### Dependence of the strain normal to the plane of Mg2Zn2CdTe5 (Imm2) on biaxial strain in the (010) plane

The question addressed was at what biaxial strain in the (010) plane the strain normal to the plane of Mg2Zn2CdTe5 (Imm2) would be 0.56 %, with a tolerance of 0.10 %. It was answered by a series of r2SCAN calculations in the unnamed code. The calculations were restricted to -1.5, -0.75, +0.75 and +1.5 %, and no other settings were available.

The search began at +1.5 %, where the result was −1.14 %. The current value was too low, and because a crystal that is stretched in a plane usually gets thinner across it, the search turned to the side this implied. At −0.75 % the result was 0.62 %. As this was within the tolerance, the search stopped at that point. Interpolated between the runs, a value of exactly 0.56 % corresponded to about −0.673 %.